### Band gap as a criterion for choosing among crystals that contain lead

The question considered here is which of 12 crystals that contain lead has a band gap of 2.869 eV, within 0.200 eV. The band gap is calculated for one candidate at a time with B3LYP in VASP 6.6.1. Structural relaxation preceded these calculations and was carried out with PBEsol.

Each candidate is listed below with its mean atomic mass, a quantity already known:

| candidate | structure | mean atomic mass (u) |
|---|---|---|
| PbTe | P6_3/mmc | 167.4 |
| CdPb3Se4 | R-3m | 131.2 |
| BaPbS2O6 | P2_1/m | 50.5 |
| CaHfSnPbO6 | Pmm2 | 64.0 |
| BaTi2PbO6 | Amm2 | 53.6 |
| Pb2TeS | R-3m | 143.5 |
| SnPbO3 | P4mm | 74.8 |
| HfSnPb2O6 | P4/mmm | 80.8 |
| PbTiO3 | P4mm | 60.6 |
| HfTiPb2O6 | Amm2 | 73.7 |
| CsPbI3 | cubic perovskite | 144.2 |
| ZnPbSeS | R3m | 95.9 |

Earlier results for crystals that contain lead show that those with a higher mean atomic mass mostly have a smaller band gap. This guides the choice of candidates.

The first calculation concerns PbTe, and the result is 1.986 eV.

The value lies below the target. The search therefore turns to Pb2TeS, whose mean atomic mass of 143.5 u is lower, and obtains 1.355 eV.

For Pb2TeS, the value departs from the target rather than approaching it, which shows that the mean atomic mass is not all that matters. The search goes on. Since the value is too low, ZnPbSeS is calculated next, its mean atomic mass (95.9 u) being lower. The result is 0.803 eV.

The outcome for ZnPbSeS departs from what the mean atomic mass would suggest, moving away from the target. With this in mind, the search is continued. A lower mean atomic mass is called for, as the last value was too low. For BaPbS2O6, with a mean atomic mass of 50.5 u, the calculation gives 5.285 eV.

A straight line through the preceding two results points to a mean atomic mass of about 75.0 u. The candidate nearest this value is SnPbO3 (74.8 u), for which 2.977 eV is obtained.

This crystal is the one sought, and the search concludes after five runs.